**Screening of crystals of space group P2_1 by density**

A density of 7.0 g/cm³, within 0.2 g/cm³, was sought among 11 crystals of space group P2_1 by calculating one candidate at a time with PBE in VASP 6.6.1. Each candidate's mean atomic mass, known beforehand, is shown below.

```
candidate   mean atomic mass (u)
HfVO4                         49
KBiP2Se6                      78
CoRuSn2                       99
SiGeN2O                       29
ZnTl2Cl4                      88
ZrGeO4                        38
ZrHfTi2N2                     66
SiCO4                         17
BaSnF4                        55
Pd2BiAsBr2                   109
SiGeS4                        38
```

For crystals of space group P2_1, earlier results indicate that the density is mostly higher where the mean atomic mass is higher. This was taken into account when the candidates were chosen. For ZnTl2Cl4, the first candidate, the calculation gave 4.5 g/cm³. A crystal with a higher mean atomic mass was needed after this low value, and Pd2BiAsBr2, at 109 u, was calculated, giving 7.0 g/cm³. Since the result corresponds to the target of 7.0 g/cm³, this crystal was taken as the one sought.